The question here is which of 8 crystals of space group P-43m that contain silicon has an elastic constant C11 of 243 GPa, within 6 GPa. The elastic constant C11 is calculated one candidate at a time with PET-MAD-S 1.6 in UPET 0.3.1.

For each candidate, the formation energy is already known from previous calculations. The values are:

```
candidate    formation energy (eV/atom)
Si7C                               0.17
SiGe4Pb3                           0.22
SiGe4Sn3                           0.05
SiGe7                              0.00
Ti4PdPt3Si4                       −0.94
Ta3SiGe4                           0.87
Si3SnC4                            0.03
Si4Ge3C                            0.18
```

The choice of candidates is guided by earlier results for crystals of space group P-43m that contain silicon, in which a higher formation energy mostly came with a lower elastic constant C11.

1. The first candidate is SiGe7, and its elastic constant C11 comes out as 104 GPa.
2. The result lies below the target. We therefore move to a lower formation energy and calculate Ti4PdPt3Si4 (−0.94 eV/atom), which yields 245 GPa.

This crystal therefore meets the requirement, which completes the search.